Which of 11 crystals of space group Pm-3 has a density of 5.6 g/cm³, within 0.2 g/cm³? To find out, the density is calculated with PBEsol in GPAW for one candidate at a time.

Each candidate's mean atomic mass is known beforehand and appears in the table below.

| candidate | mean atomic mass (u) |
|---|---|
| PtMo6Si | 99.9 |
| V6NiSi | 49.1 |
| Nb6InSn | 98.9 |
| Ti6ZnNi | 51.4 |
| Nb6AlSb | 88.3 |
| Ta6SnPb | 176.5 |
| Nb6AlAs | 82.4 |
| Ti6CuIr | 67.9 |
| Nb6AlIn | 87.4 |
| Nb6AlSn | 87.9 |
| Nb6GaSn | 93.2 |

Previous results for crystals of space group Pm-3 indicate that a higher mean atomic mass mostly comes with a higher density. Candidates are chosen with this in mind.

1. A first calculation, for Nb6AlSb, yields a density of 8.4 g/cm³.
2. Being too high, the value points to a lower mean atomic mass. Accordingly, Ti6ZnNi (51.4 u) is calculated next, giving 5.7 g/cm³.

Here the target of 5.6 g/cm³ is met, and the crystal in question has been found after two runs.